The goal is a formation energy of −0.8507 eV/atom, within 0.0900 eV/atom, found among 14 crystals that contain carbon. The formation energy of each candidate is calculated in turn with WC in SIESTA.

We have the volume per atom for all candidates from earlier calculations. They are listed here.

| candidate | structure | volume per atom (Å³) |
|---|---|---|
| Ge2Sn5C3 | P3m1 | 20.671 |
| ZrHfCN | Pm | 12.179 |
| GeSn2C | R3m | 22.515 |
| BaC2 | C2/c | 22.565 |
| Si4GeC3 | P-43m | 12.828 |
| TiVC2 | R-3m | 9.368 |
| SiGePbC | R3m | 20.184 |
| Na2Mg2CS | P4mm | 18.355 |
| MoSi2C3 | P3m1 | 11.266 |
| Hf2WC3 | I4/mmm | 11.545 |
| SiC | zinc blende | 10.521 |
| AlCuC2O6 | R-3 | 8.984 |
| Ta4Nb2AsPC4 | Cm | 13.994 |
| Hf2VC3 | I4/mmm | 11.263 |

Earlier results for crystals that contain carbon show that those with a larger volume per atom mostly have a higher formation energy. We use this to choose the next candidate. The first candidate is SiGePbC. Its formation energy comes out at 0.6143 eV/atom. Since the result is too high, we turn to SiC, which has a smaller volume per atom (10.521 Å³). It gives −0.2668 eV/atom. That is above the target. A crystal with a smaller volume per atom should help, so AlCuC2O6 (8.984 Å³) is next, giving −1.6834 eV/atom. The linear estimate is a volume per atom of about 9.887 Å³. TiVC2, whose volume per atom is 9.368 Å³, comes nearest and gives −0.7918 eV/atom. This is the crystal we were looking for, so the search stops here.